The biaxial strain in the (001) plane at which the mean nearest-neighbour distance of InAu2PdSn4 (P2/m) equals 2.801 Å, to within 0.001 Å, is found by calculations in SevenNet 0.13.0 with SevenNet-l3i5. Admissible settings: -0.75, 0, +0.75 and +1.5 %. No intermediate values can be computed.

The search begins at +0.75 %, where the value is 2.797 Å. The value so far is too low. Since stretching a crystal usually moves its atoms apart, the next run uses +1.5 %. It gives 2.801 Å. This meets the target: at +1.5 %, the value is 2.801 Å. The search took two runs.